We searched for the strain along [001] under uniaxial stress that brought the volume per atom of ZnGeN2 (Pna2_1) to 11.350 Å³, within 0.010 Å³, using r2SCAN calculations in VASP 6.6.1. Only the settings -1, 0, +1 and +2 % were accessible to the calculations.

The search began with a run at +1 % and a result of 11.454 Å³. So far the value had been too high. It is established that stretching a crystal usually gives it more volume, so 0 % was chosen for the next run, and it gave 11.389 Å³.

Drawing a straight line through the last two results gave about -0.6 % for the target. The run at -1 %, the nearest possible setting, gave 11.320 Å³. The results for -1 % and 0 % lay on opposite sides of 11.350 Å³, and these two settings are next to each other in the list, so no further setting was left to try. Neither result was within the tolerance. The closest was -1 %, giving 11.320 Å³, and a straight-line estimate between them came to about -0.6 %.